Goal: among 14 crystals that contain yttrium, one with a formation energy of -0.66 eV/atom, within 0.10 eV/atom. Candidates run one by one with r2SCAN in GPAW.

The candidates, with mean atomic mass as already known:

| candidate | mean atomic mass (u) |
|---|---|
| LaYGe4 (P6/mmm) | 86 |
| YV6Sn6 (P6/mmm) | 85 |
| Y2Sc4Al3InN10 (C2/m) | 35 |
| Y3ScAl2N6 (Pmmm) | 37 |
| NaCaYCu2S4 (P-42m) | 45 |
| Y5InN6 (P2/m) | 54 |
| Y2GaInSe6 (P-3m1) | 84 |
| LaYCu2Te2O2 (P4mm) | 80 |
| Y3ScIn2N6 (Pmmm) | 52 |
| YMgTl (P-62m) | 106 |
| LaYSc2O6 (P4/mmm) | 41 |
| Y3InP4 (Pm-3m) | 63 |
| YTiO3 (cubic perovskite) | 37 |
| Y3Sc3FeSbP (Pm) | 68 |

In earlier results for crystals that contain yttrium, the formation energy is mostly higher when the mean atomic mass is higher. This is used to pick candidates.

First candidate: LaYSc2O6, formation energy -3.51 eV/atom.

That is too low, so the next candidate has a higher mean atomic mass: YMgTl, with 106 u. It gives -0.48 eV/atom.

This is too high, so a crystal with a lower mean atomic mass is taken next: LaYGe4, whose mean atomic mass is 86 u. It gives -0.63 eV/atom.

This crystal meets the target of -0.66 eV/atom within tolerance. Search ends.